Search for a given elastic constant C44 among crystals of space group P6_3/mcm

Among 11 crystals of space group P6_3/mcm, one is sought whose elastic constant C44 equals 24.80 GPa, to within 2.00 GPa. Candidates are calculated one after another with MACE-MPA-0, using MACE. The volumes per atom of the candidates are known from previous calculations and are given below.

```
candidate,volume per atom (Å³)
Li2CS3,16.0
Ba3P,55.9
Ba6GaN5,25.4
Nb3W2Si3,15.6
Ca6GaN5,17.5
Sr6GaN5,21.3
Zr3Ta2Si3,17.8
Sc5FeSb3,21.5
Ta3SnSe6,24.2
Sc5PtSb3,21.7
Nb5P6,16.4
```

In crystals of space group P6_3/mcm, a larger volume per atom has usually been associated with a lower elastic constant C44. This observation, limited to crystals of space group P6_3/mcm, guides the order in which candidates are examined. For Sc5FeSb3, the first candidate, the elastic constant C44 is found to be 27.43 GPa. Since the value exceeds the target, the search turns to a crystal with a larger volume per atom, namely Ta3SnSe6 (24.2 Å³). The result is 23.90 GPa. The result matches the target of 24.80 GPa, so this crystal is the one sought, found after two runs.